A wanted bulk modulus sought among crystals that contain palladium

To identify which of 12 crystals that contain palladium reaches a bulk modulus of 147 GPa, within 5 GPa, the candidates are calculated in turn with PBE in VASP 6.6.1.

The formation energy of each candidate is known from earlier calculations and is listed below.

| candidate | structure | formation energy (eV/atom) |
|---|---|---|
| AlPd | CsCl type | -0.8648 |
| NaScPd2 | P4/mmm | -0.5651 |
| PdSb | rock salt | -0.2393 |
| CdPdO2 | Pmna | -0.7335 |
| ZnPd | P4/mmm | -0.5531 |
| AuPd3 | Cu3Au type | -0.0508 |
| NiPd | P-3m1 | 0.0805 |
| YCdPd | half-Heusler | -0.5605 |
| CuPd3 | Cu3Au type | -0.0681 |
| Ba2NaLiPd2H6 | P-3m1 | -0.4255 |
| PdPt3 | Cu3Au type | -0.0234 |
| SrGa2Pd2 | I4/mmm | -0.6970 |

For crystals that contain palladium, a higher formation energy has mostly been found together with a higher bulk modulus. The next candidate is chosen on this basis. The search starts with SrGa2Pd2, giving 63 GPa. As the value is too low, PdSb is calculated next, its formation energy being higher at -0.2393 eV/atom. The result is 99 GPa. The result falls short of the target, and a candidate with a higher formation energy is therefore chosen, namely PdPt3 (-0.0234 eV/atom). It yields 230 GPa. The last two results, joined by a straight line, suggest a formation energy of about -0.1602 eV/atom. Among those left, CuPd3 (-0.0681 eV/atom) is closest, and it gives 161 GPa. The search was stopped after four runs. A formation energy between -0.2393 eV/atom and -0.0681 eV/atom is indicated for the wanted crystal, but none of the remaining candidates lies in that interval. The nearest value, 161 GPa, was found for CuPd3.